Task: find the shear strain between [001] and [110] at which the band gap of AlAs (zinc blende) reaches 2.09 eV, within 0.01 eV. Calculations with G0W0@PBE in ABINIT. Geometry from a prior relaxation with PBE. Runs are available only at 0, +1.5, +3 and +4.5 %.

At +4.5 %: 1.85 eV. Result of the first run is below the target. That run already sat at the limit of the range, so the search can only move one way. +1.5 % gives 2.03 eV. A line through the last two results gives about +0.5 %. Nearest setting is 0 %, result 2.09 eV. At 0 %: 2.09 eV. Meets 2.09 eV. Search closed after three runs.